### CdSe (zinc blende): adjusting thickness of a film with (110) faces to reach a set electron affinity

Runs with PBE in CP2K search for the thickness of a film with (110) faces that brings the electron affinity of CdSe (zinc blende) to 4.100 eV, within 0.030 eV. At 4.4, 6.6, 8.8 and 11 Å a run is possible, and at no other setting.

Run one: 4.4 Å, giving 3.767 eV. Already at an end of the range, the first run gave a value that is too low. That leaves settings on one side only. Next is 6.6 Å, which gives 4.106 eV. This lies within the tolerance. Done in two runs.